This entry searches 12 crystals that contain strontium for one with a volume per atom of 20.06 Å³, allowing 0.09 Å³. I calculate candidates in turn with LDA, using the unnamed code.

The mean atomic mass of each candidate is already known and is listed below.

| candidate | mean atomic mass (u) |
|---|---|
| BaSr2Co3O6 (C2) | 48.78 |
| BaSrTi2O6 (P4/mmm) | 41.67 |
| Sr2HfSnO6 (I4/m) | 56.84 |
| SrCoO2 (P3_121) | 44.64 |
| SrCaZrTiO6 (P-42_1m) | 36.28 |
| Sr2HfTiO6 (I4/m) | 49.76 |
| SrGdCuO4 (I4mm) | 53.20 |
| SrLaCuO4 (I4mm) | 50.58 |
| Sr2TaBiO6 (I4/m) | 66.12 |
| SrBiAsO6 (P312) | 51.95 |
| SrAu5 (P6/mmm) | 178.75 |
| SrCaSn2O6 (I-42m) | 46.11 |

For crystals that contain strontium, those whose mean atomic mass is higher have mostly had a volume per atom that is larger as well, according to earlier results. That guides which candidate comes next.

SrCaZrTiO6 is calculated first and gives 11.98 Å³. The value falls short, so I move to SrAu5, where the mean atomic mass is higher (178.75 u). It gives 20.06 Å³. The search is complete after two runs, since this crystal is the one that was looked for.